The biaxial strain in its plane is sought at which ZrTi2SnS8 (single layer) has a mean nearest-neighbour distance of 2.460 Å within 0.001 Å. Each run is a PBEsol calculation in VASP 6.6.1. Settings other than 0, +1, +2 and +4 % are not available.

First run: +1 %, with 2.443 Å.
The current value is too low. It is known that stretching a crystal usually moves its atoms apart, so the search moves to +2 % and obtains 2.449 Å.
A linear estimate from the last two runs puts the target near +3.8 %. The closest setting available is +4 %, which gives 2.459 Å.
The target of 2.460 Å is met at +4 % with 2.459 Å, after three runs.